A crystal is sought among 13 crystals that contain vanadium whose maximum zone-centre phonon frequency without LO shift lies within 20.0 cm⁻¹ of 239.9 cm⁻¹. The candidates are calculated in turn with PET-OMat-S, run in UPET.

Earlier calculations have already determined the mean nearest-neighbour distance of each candidate. These values are listed here.

```
candidate           mean nearest-neighbour distance (Å)
HfTi2VSi4 (Pmm2)                                   2.58
V2NiSnO8 (C2/m)                                    1.79
Ta4VC5 (R-3m)                                      2.20
Ti2NbVO8 (Pmmm)                                    1.99
Li4VInO6 (Cm)                                      1.83
ZrV4N5 (I4/mmm)                                    2.02
La2VAlO6 (P4/mmm)                                  2.07
HfVO4 (I4_1md)                                     1.97
Nb4VN5 (C2/m)                                      2.15
HfTiNbVN4 (P2/m)                                   2.18
VSi4SnC4 (P3m1)                                    1.96
TiVCo2Si2 (P2_1/m)                                 2.36
VGaSb (P3_112)                                     2.74
```

For crystals that contain vanadium, earlier results suggest that a larger mean nearest-neighbour distance usually comes with a lower maximum zone-centre phonon frequency without LO shift, so the choice follows that trend. The first candidate is La2VAlO6. Its maximum zone-centre phonon frequency without LO shift comes out as 702.5 cm⁻¹. A candidate with a larger mean nearest-neighbour distance should bring the value down. The next one is VGaSb, whose mean nearest-neighbour distance is 2.74 Å, and it gives 245.2 cm⁻¹. This crystal is the one sought, and the search ends.